Which of 10 crystals with the cubic perovskite structure that contain fluorine comes to a band gap of 7.0 eV, within 0.2 eV, is found by calculating the candidates one after another with G0W0@PBE in VASP 6.6.1. The crystal structures used here had been relaxed beforehand with a different method, r2SCAN.

The mean atomic mass of every candidate is already known and is listed in the table below.

```
candidate	mean atomic mass (u)
CsCaF3	46.00
CaTlF3	60.29
RbMgF3	33.35
KZnF3	32.29
KMgF3	24.08
CsHgF3	78.10
CsZnF3	51.06
KCaF3	27.23
CsCdF3	60.46
CsMgF3	42.84
```

Previous results for crystals with the cubic perovskite structure that contain fluorine point to a pattern. Those with a higher mean atomic mass tend to have a smaller band gap, and this pattern steers the search. The calculation for CsCdF3, the first candidate, gives 6.1 eV. This is too low, so the next candidate should have a lower mean atomic mass: CsZnF3, with 51.06 u. It gives 6.9 eV. The search stops at CsZnF3, whose result of 6.9 eV meets the target, after two runs.